### Lattice parameter a of PdPb2 (I4/mcm) as a function of pressure

The aim is to find the pressure for which PdPb2 (I4/mcm) has a lattice parameter a of 7.0102 Å, to within 0.0030 Å. Calculations with MACE-MPA-0, carried out in MACE, serve this purpose. The set of permitted settings comprises 0, 0.5, 1 and 2 GPa and nothing beyond these.

The first run, at 0 GPa, gives 7.0455 Å. The result so far is too high. The relation that pressure usually shortens the lattice parameters determines the side on which the search continues, and the calculation at 0.5 GPa yields 7.0284 Å.

A linear estimate based on the last two results places the target near 1.03 GPa. The run is therefore made at 1 GPa, the closest available setting, and yields 7.0118 Å. The result is therefore close enough to the target of 7.0102 Å, and the search ends after three runs.